### Adjusting strain along [001] under uniaxial stress to reach a target volume per atom in Ga3Co (P4_2/mnm)

We want the strain along [001] under uniaxial stress at which Ga3Co (P4_2/mnm) has a volume per atom of 15.031 Å³, with a tolerance of 0.005 Å³. Each run is a PBEsol calculation in VASP. Only the following settings can be used in a run: -1.5, -1, -0.5 and 0 %.

At 0 %, the first run gives 15.104 Å³. The next run uses -1 % and gives 15.032 Å³. This choice follows from two facts: the value so far is too high, and stretching a crystal usually gives it more volume. This result is within the tolerance, and the search ends after two runs.